At which biaxial strain in the (001) plane does the minimum direct gap of Na3SbSe4 (I-43m) come to 2.089 eV, within 0.006 eV? Calculations with GLLB-SC, run in GPAW, are used to settle this. Structural relaxation was carried out earlier with PBEsol, and the relaxed structures served as input for these calculations. Calculations are limited to a fixed set of settings, namely -1, 0, +1 and +2 %.

A first calculation at 0 % yields 2.055 eV. As the result is too low and the direction of change is not yet known, the workflow tries +1 % next and obtains 2.069 eV.

A linear estimate based on the last two runs gives about +2.4 %, and the run at the nearest available setting, +2 %, results in 2.090 eV. The value is close enough to the target, and the workflow ends the search at this point.